### Tuning of CaSn2PbO6 (Pmm2) toward a target mean nearest-neighbour distance by means of the pressure

For CaSn2PbO6 (Pmm2), the pressure is sought at which a mean nearest-neighbour distance of 2.1006 Å is obtained, with a tolerance of 0.0020 Å. All runs were carried out with PET-MAD-S 1.6 in UPET. Only the settings 0, 3, 6 and 12 GPa could be sampled in the runs.

At 3 GPa, a value of 2.1087 Å is obtained. Because pressure usually brings the atoms closer together, and the current value is too high, the search was moved to 12 GPa. There, 2.0847 Å was obtained. The straight line through the two latest values crosses the target at roughly 6.0 GPa. Accordingly, 6 GPa is chosen as the nearest available setting, and 2.1000 Å is obtained. Since the deviation from 2.1006 Å is within the tolerance, this setting was accepted and the search was terminated after three runs.